The in-plane stress of Li2PbAsN (P4/mmm) as a function of biaxial strain in the (001) plane: work so far

The question for Li2PbAsN (P4/mmm) is at which biaxial strain in the (001) plane its in-plane stress reaches 1.252 GPa, within 0.100 GPa. We answer it with PBE calculations in Quantum ESPRESSO 7.5. We can run the calculation at -1, -0.5, +0.5 and +1 %, but not at settings between these values.

Our first calculation was done at +0.5 %. It gives 0.666 GPa.

Our current value was too low. Physics helps here: more stretching needs more tensile stress. That fixes the side of the next setting, +1 %, and the run there gave 1.293 GPa. That result falls inside the tolerance, and the search ends after two runs.